Dependence of the mean nearest-neighbour distance of TaAl3 (I4/mmm) on biaxial strain in the (110) plane

We sought the biaxial strain in the (110) plane at which the mean nearest-neighbour distance of TaAl3 (I4/mmm) reaches 2.6763 Å, within 0.0050 Å, using PBEsol calculations in VASP. Calculations are available only at -3.6, -2.4, -1.2 and 0 %.

We started at 0 % and obtained 2.7086 Å. So far the result is too high. It is known that stretching a crystal usually moves its atoms apart. The search therefore moves to -1.2 %. There the value is 2.6761 Å.

This lies within the tolerance of the target value. No further runs are needed. Between the runs, the value of 2.6763 Å would be reached at roughly -1.19 %.